### Search over strain along [001] under uniaxial stress for the density of CdO (rock salt)

Sought: the strain along [001] under uniaxial stress that gives CdO (rock salt) a density of 8.23 g/cm³ ± 0.01 g/cm³. Method: r2SCAN. Program: the unnamed code. Calculations are available only at -4.5, -3, -1.5 and 0 %.

An initial calculation at 0 % gives 8.18 g/cm³. The result is too low. The next setting, -3 %, was taken on the side indicated by the fact that stretching a crystal usually lowers its density. It gave 8.25 g/cm³. By a linear estimate from the two latest runs, the target lies at about -2.1 %. The run is made at -1.5 %, the nearest possible setting, and gives 8.22 g/cm³. This is within the tolerance of the target, and the search ends.